**Matching a required band gap within crystals of three elements**

Among 15 crystals of three elements, a crystal with a band gap of 2.41 eV (tolerance 0.20 eV) is sought. Candidates are calculated one after the other with PBEsol using VASP. The volume per atom of each candidate is known from earlier calculations and is listed in the following table.

| candidate | volume per atom (Å³) |
|---|---|
| LiHF2 (C2/m) | 8 |
| YFeS2 (I222) | 22 |
| Mg2H2O3 (P-3m1) | 8 |
| Ga3AlN4 (Pm) | 11 |
| Mg2BiAs2 (Immm) | 22 |
| Sn2PbSb4 (P1) | 30 |
| LaAgS2 (R-3m) | 22 |
| Na3TeH (Pm-3m) | 21 |
| Ga8Sb5P3 (I-4m2) | 25 |
| Ga3InN4 (Cm) | 12 |
| MgSnSb2 (P-4m2) | 34 |
| ScAl3N4 (Cm) | 11 |
| KSnBr5 (P1) | 36 |
| Ga4SbP3 (P-43m) | 22 |
| CdGeAs2 (P-4m2) | 25 |

For crystals of three elements, a smaller band gap has mostly been found together with a larger volume per atom in earlier results, and candidates are chosen on this basis.

For Ga3InN4, the first candidate, a band gap of 0.83 eV is calculated. As the value lies below the target, LiHF2 is selected, having a smaller volume per atom of 8 Å³. It gives 8.35 eV. The value exceeds the target. Next, Ga3AlN4 is chosen for its larger volume per atom (11 Å³), and 2.38 eV is obtained. The crystal looked for is thus identified, its result matching the target of 2.41 eV.